Finding the strain along [010] under uniaxial stress that gives Zr3HfO8 (Amm2) a chosen band gap

For Zr3HfO8 (Amm2) we are looking for the strain along [010] under uniaxial stress that gives a band gap of 6.080 eV, with a tolerance of 0.005 eV. The calculations use HSE06@PBE in GPAW. We took the structures as relaxed with PBE and did not relax them again. The list of possible settings is short: 0, +0.75, +1.5 and +2.25 %. Nothing outside that list can be run.

First we try 0 %. The result is 6.146 eV. Since the first run sat at one end of the range and its value was already too high, there is only one direction left to go. So we move to +1.5 %, which gives 6.082 eV. That is within the tolerance of the target, so the search ends here.